## Finding a crystal with a given ionisation energy among films that contain indium

The task is to find, among 14 films that contain indium, one with an ionisation energy of 5.312 eV, within 0.060 eV. Candidates are calculated one after another with HSE06 in VASP. Before these calculations, all structures were relaxed with a different method, r2SCAN. From earlier calculations we already know the band gap of every candidate, as the following table shows.

| candidate | crystal structure | film | band gap (eV) |
|---|---|---|---|
| In3SbP2(010) | Imm2 | 6.4 Å | 0.677 |
| Al2GaInSb4(010) | Cm | 4.4 Å | 1.834 |
| In3As2P(100) | I-4m2 | 4.3 Å | 2.248 |
| GaIn2Sb3(100) | Imm2 | 9.0 Å | 1.309 |
| Ga3In2SbAs4(11-20) | R3m | 8.4 Å | 1.623 |
| GaIn4Sb3As2(010) | Cm | 6.7 Å | 0.841 |
| ScAlIn2N4(010) | Cm | 8.5 Å | 2.180 |
| In3P2N(11-20) | P3m1 | 3.9 Å | 2.548 |
| InN(110) | zinc blende | 10.6 Å | 1.055 |
| In3SbAs2(100) | I-4m2 | 8.8 Å | 1.258 |
| Sc5InN6(100) | C2/m | 6.8 Å | 1.932 |
| Sc3AlInN5(010) | Imm2 | 6.7 Å | 2.071 |
| GaInP2(11-20) | P3m1 | 8.0 Å | 2.405 |
| CuInS2(110) | I-42d | 5.8 Å | 1.954 |

We can use a trend from earlier results for films that contain indium: those with a larger band gap mostly show a higher ionisation energy.

First, Sc3AlInN5(010) is calculated, with a result of 4.522 eV.

The result is too low. Going to a larger band gap leads us to In3P2N(11-20) (band gap 2.548 eV), with a result of 6.013 eV.

From a straight line through the two most recent results, the target corresponds to a band gap of about 2.324 eV. The closest remaining crystal is In3As2P(100) (2.248 eV), with a result of 5.518 eV.

We next take ScAlIn2N4(010), whose band gap of 2.180 eV is closest to the linear estimate of 2.123 eV from the last two results. It gives 5.459 eV.

The outcome of this search is negative. Based on the results in hand and on the rule that steered the choice of candidates, we expected the right crystal to have a band gap somewhere between 2.071 eV and 2.180 eV. The remaining candidates all lie outside that range, so no further run was set up. Of the crystals computed, ScAlIn2N4(010) gave the nearest value, 5.459 eV.